The aim is to find the biaxial strain in the (0001) plane at which the density of ZrHfAl4C5 (R3m) reaches 5.750 g/cm³, within 0.010 g/cm³. This is determined with r2SCAN calculations in VASP. Runs are available at -3, -2, -1 and 0 % and at no intermediate or further settings.

A first run at 0 % results in 5.561 g/cm³.

It is known that stretching a crystal usually lowers its density. With the current value too low, this points to −1 % as the next setting. The run gave 5.652 g/cm³.

The straight line through the two most recent results crosses the target at about −2.1 %. At −2 %, the nearest setting available, the result is 5.744 g/cm³.

This meets the target within the tolerance. The search stops here, with three runs made in total.